I look for a minimum direct gap of 1.862 eV, within 0.100 eV, among 14 crystals of space group I-42m. Each candidate is calculated separately with LDA in CP2K. From previous calculations, the candidates have the following mean nearest-neighbour distances:

| candidate | mean nearest-neighbour distance (Å) |
|---|---|
| Al2SnPbO6 | 1.9760 |
| KLaTi2O6 | 2.0615 |
| ZrZnCu2Se4 | 2.4054 |
| YTi2AgO6 | 2.0198 |
| Al2GaInN4 | 1.9294 |
| Zr3GeO8 | 1.9253 |
| MgCd2HgSe4 | 2.5860 |
| Al2GaInP4 | 2.3664 |
| GaInTl2Se4 | 2.6670 |
| Zn2GaCuS4 | 2.2675 |
| Si7Sn | 2.3579 |
| Mg2ZnCdS4 | 2.3664 |
| KAg2SbTe4 | 2.8270 |
| GaAl3N4 | 1.8820 |

Among crystals of space group I-42m, a larger mean nearest-neighbour distance has mostly gone with a smaller minimum direct gap in earlier results. This guides my choice.

I begin with KAg2SbTe4 and get a minimum direct gap of 0.349 eV. Below target. The next choice is Al2GaInP4, with a smaller mean nearest-neighbour distance of 2.3664 Å, giving 1.654 eV. A linear estimate gives a mean nearest-neighbour distance of about 2.2930 Å. Among the remaining candidates, Zn2GaCuS4 is closest with 2.2675 Å. It gives 1.278 eV. Against expectation, Zn2GaCuS4 ends up further from the target. Other things besides the mean nearest-neighbour distance matter. I carry on. Since the value is too low, we pick KLaTi2O6, whose mean nearest-neighbour distance is smaller at 2.0615 Å. The calculation gives 1.887 eV. Done: KLaTi2O6, with 1.887 eV.